Which of 9 crystals that contain gallium has a minimum direct gap of 1.85 eV, within 0.10 eV? We calculate the minimum direct gap one candidate at a time with WC in Quantum ESPRESSO. Before these calculations, the structures were relaxed with PBE.

The mean atomic mass of each candidate is already known and listed below:

```
candidate           mean atomic mass (u)
YGa2InO6 (R3)                       43.9
LiGaS2 (I-42d)                      35.2
GaN (wurtzite)                      41.9
AlGaIn2N4 (P3m1)                    47.8
Ga2InAsP2 (I-4m2)                   65.2
ScAlGaBiO6 (R3)                     44.7
YGaO3 (R-3c)                        41.3
Ga2InBiO6 (R3)                      55.9
K2Li3GaO4 (P2_1/c)                  23.3
```

Among crystals that contain gallium, a higher mean atomic mass has mostly gone with a smaller minimum direct gap in earlier results, and this guides which candidate we try.

1. For YGaO3, the first crystal calculated, the minimum direct gap is 3.62 eV.
2. The value is above the target. A higher mean atomic mass is therefore sought, and Ga2InBiO6 (55.9 u) is calculated next, giving 2.41 eV.
3. Drawing a straight line through the two latest results gives a mean atomic mass of about 62.7 u. We take Ga2InAsP2, at 65.2 u the closest of those left, and get 0.39 eV.

The search comes up empty this time. Every result so far, together with the rule we followed, points to a mean atomic mass between 55.9 u and 65.2 u for the wanted crystal. Yet no untried candidate has a value in that window. Ga2InBiO6 came closest, with 2.41 eV.